## Progress on finding a wanted mean nearest-neighbour distance among crystals of space group P4_32_12

Which of 12 crystals of space group P4_32_12 has a mean nearest-neighbour distance of 3.31 Å, within 0.06 Å? We calculate the mean nearest-neighbour distance one candidate at a time with PET-MAD-S 1.6 in UPET.

The following table gives the known mean atomic mass for each candidate.

| candidate | mean atomic mass (u) |
|---|---|
| ZnP2 | 42.4 |
| TeS2 | 63.9 |
| Ag2S | 82.6 |
| TeO2 | 53.2 |
| Si | 28.1 |
| TeSe2 | 95.2 |
| SiO2 | 20.0 |
| C | 12.0 |
| CdP2 | 58.1 |
| Ba3Ge2 | 111.5 |
| Ba3Sn2 | 129.9 |
| Ge | 72.6 |

Earlier results for crystals of space group P4_32_12 show that those with a higher mean atomic mass mostly have a larger mean nearest-neighbour distance, and this guides the choice.

Our first calculation, for SiO2, yields a mean nearest-neighbour distance of 1.61 Å. The last value lies below the target, so the next candidate needs a higher mean atomic mass. We choose Ba3Sn2 (129.9 u), which gives 3.32 Å. The result identifies this crystal as the one sought, which completes the search.